There are 11 crystals that contain aluminium to choose from. The aim is a minimum direct gap of 1.90 eV, within 0.04 eV. Candidates are calculated one after the other with optPBE-vdW in VASP 6.6.1.

The formation energy of each candidate is known from earlier calculations. The values are listed below.

| candidate | formation energy (eV/atom) |
|---|---|
| ZnAlPSe (R3m) | -0.7128 |
| Al2BAs3 (Imm2) | -0.2496 |
| Zn2AlAgTe4 (I-42m) | -0.4164 |
| Al5InP6 (C222) | -0.6413 |
| NaAlTe2 (I-42d) | -0.7334 |
| NaZn2AlTe4 (I-42m) | -0.5598 |
| Al5InAs6 (C222) | -0.4961 |
| Zn2AlAuTe4 (I-42m) | -0.3816 |
| LaAlAu2O4 (C2/m) | -2.0791 |
| AlAgTe2 (I-42d) | -0.3708 |
| Al5InSb6 (C222) | -0.2058 |

The choice is guided by a trend. For crystals that contain aluminium, those with a higher formation energy mostly show a smaller minimum direct gap.

A first calculation, for NaAlTe2, gives a minimum direct gap of 2.14 eV. Too high. We move to a higher formation energy and select Al5InAs6, with -0.4961 eV/atom. There the value is 1.27 eV. The last two results define a straight line. It reaches the target at a formation energy of about -0.6679 eV/atom. Among those left, Al5InP6 is closest, at -0.6413 eV/atom, and gives 1.82 eV. On a linear estimate, the target corresponds to a formation energy of about -0.6624 eV/atom. The nearest remaining candidate is ZnAlPSe, with a formation energy of -0.7128 eV/atom. It yields 1.92 eV. The result matches the target of 1.90 eV. This crystal is the one sought.